The share of Se replaced by P is varied until the lattice parameter b of BiSbTeSe2 (P2/m) equals 4.124 Å to within 0.007 Å. Each run is a calculation with PBE+D3(BJ) in VASP. Runs can be carried out at 0, 6.25, 12.5 and 25 % only.

The search begins at 6.25 %, where the result is 4.137 Å. As the value is too high and its dependence on the setting is not yet known, the next run is made at 25 %, with the result 4.074 Å. A linear estimate based on the last two results places the target near 10.1 %. The run is made at the closest available setting, 12.5 %, and yields 4.102 Å. The target of 4.124 Å lies between the results for 6.25 % and 12.5 %, which are neighbouring settings, but neither result is within the tolerance. The closer of the two is 6.25 %, with 4.137 Å. Linear interpolation between the two results places the target at about 8.6 %.